**Finding a target volume per atom among crystals of space group C2/m**

The question is which of 12 crystals of space group C2/m has a volume per atom of 14.227 Å³, within 0.500 Å³. The volume per atom is calculated for one candidate at a time with BEEF-vdW in VASP.

The table below gives the known mean atomic mass of every candidate.

```json
[
  {"candidate": "Sc2Ge2O7", "mean atomic mass (u)": 31.56},
  {"candidate": "Al4NiCu", "mean atomic mass (u)": 38.36},
  {"candidate": "VP2", "mean atomic mass (u)": 37.63},
  {"candidate": "Y2Si2Se7", "mean atomic mass (u)": 71.53},
  {"candidate": "Al4CuRh", "mean atomic mass (u)": 45.73},
  {"candidate": "Y2Si2O7", "mean atomic mass (u)": 31.45},
  {"candidate": "Zn2SeS", "mean atomic mass (u)": 60.45},
  {"candidate": "Y2Si2S7", "mean atomic mass (u)": 41.67},
  {"candidate": "TiO2", "mean atomic mass (u)": 26.62},
  {"candidate": "ScAl2Ag3O6", "mean atomic mass (u)": 43.21},
  {"candidate": "NbGaO4", "mean atomic mass (u)": 37.77},
  {"candidate": "Sr2Sb2S3O2", "mean atomic mass (u)": 60.77}
]
```

For crystals of space group C2/m, earlier results indicate that the volume per atom is mostly larger when the mean atomic mass is higher. This trend was applied when selecting candidates.

The first candidate is TiO2, for which 12.316 Å³ is obtained.

The result is below the target. Y2Si2O7, whose mean atomic mass is higher (31.45 u), is calculated next, and 13.394 Å³ is obtained.

Fitting a straight line to the last two results gives a mean atomic mass of about 35.18 u. So VP2 is next, at 37.63 u. Its result is 13.677 Å³.

Following a straight line through the last two results, a mean atomic mass of about 49.64 u should fit. Al4CuRh, with 45.73 u, is the nearest remaining and gives 14.493 Å³.

With this, the sought crystal is found, and no further candidates were calculated.